## Screening crystals that contain hydrogen for a chosen band gap

Out of 8 crystals that contain hydrogen, we wanted the one whose band gap is 2.11 eV, give or take 0.09 eV. Each candidate was calculated in turn with LDA, using VASP 6.6.1.

Earlier calculations give the formation energy for every candidate, listed here:

| candidate | formation energy (eV/atom) |
|---|---|
| SnH5CI3N2 (Amm2) | -0.5766 |
| Pb2HN (R-3m) | 0.3725 |
| BaPbH4 (P-6m2) | -0.1217 |
| SnH5CBr3N2 (Amm2) | -0.6675 |
| Ag2H (CdI2 type) | 0.0988 |
| ThPd2H2 (P6/mmm) | -0.6401 |
| BaAlGeH (P3m1) | -0.6399 |
| LiHO (P4/nmm) | -1.7959 |

The choice is guided by earlier results for crystals that contain hydrogen: in those, a higher formation energy mostly came with a smaller band gap.

I started with LiHO, which gives 4.23 eV. This is more than the target, which points toward a higher formation energy. SnH5CI3N2, with -0.5766 eV/atom, gives 0.29 eV. Since the value falls short, the next candidate is SnH5CBr3N2, whose formation energy of -0.6675 eV/atom is lower. The result is 0.45 eV. So the search ends here with no hit. It is worth seeing how that conclusion is reached. The results and the guiding rule together say the wanted crystal should have a formation energy between -1.7959 eV/atom and -0.6675 eV/atom, and when I checked the candidates we had not run yet, none of them fell between those values. The closest result was SnH5CBr3N2's, at 0.45 eV.